# Selecting from films with (010) faces that contain selenium by ionisation energy

Question: which of 9 films with (010) faces that contain selenium has an ionisation energy of 4.84 eV, within 0.09 eV? The ionisation energy is calculated one candidate at a time with HSE06@PBE in GPAW. The crystal structures had been relaxed with PBEsol before these calculations.

The table lists the band gap of each candidate, taken from earlier calculations.

```
candidate       crystal structure                     film  band gap (eV)
Cd3TeSeS(010)                  Cm                    8.7 Å            2.3
Ga2SeS2(010)                   Cc                    6.6 Å            2.9
Bi2Se3(010)                  Pnma                    4.1 Å            1.7
ZnCd2SeS2(010)               Imm2                    6.1 Å            2.6
GePbSeS(010)               Pmn2_1                   11.5 Å            1.0
BiSbTe2Se(010)                 Cm                    4.2 Å            1.8
Mg3Se2S(010)               Cmc2_1                    7.2 Å            3.8
Cd3Se2S(010)                 Imm2                   19.1 Å            1.9
ZrHfSeO3(010)                   –  10 Å, Se at the surface            3.1
```

Earlier results for films with (010) faces that contain selenium show that those with a larger band gap mostly have a higher ionisation energy. This guides the choice of the next candidate. Starting with Cd3TeSeS(010): 6.16 eV. Too high. GePbSeS(010), whose band gap is 1.0 eV, is smaller in band gap and gives 3.70 eV. A straight line through the last two results puts the target at a band gap of about 1.6 eV. Nearest remaining: Bi2Se3(010) (1.7 eV), which gives 6.01 eV. Outcome of the search: no match. By the guiding rule and the data, the wanted band gap lies between 1.0 eV and 1.7 eV, and no untried candidate has a value between these two. Runs made: three runs. Closest value: 3.70 eV, for GePbSeS(010).